## The pressure at which BaSi2 (P-3m1) reaches a chosen mean nearest-neighbour distance

We look for the pressure that brings the mean nearest-neighbour distance of BaSi2 (P-3m1) to 2.67 Å, allowing a deviation of 0.01 Å. Each run uses PBEsol in GPAW. We are restricted to runs at 0, 1, 2 and 4 GPa.

We start at 0 GPa. The result is 2.70 Å.

The value so far is too high. Since pressure usually brings the atoms closer together, the next setting to try is 1 GPa, which gives 2.69 Å.

The direction was right, the step too short. A run at 4 GPa, further in the same direction, gives 2.65 Å.

A straight line through the last two runs reaches the target at about 2.5 GPa. The nearest available setting is 2 GPa, which gives 2.67 Å.

This meets the target of 2.67 Å within the tolerance, and the search ends.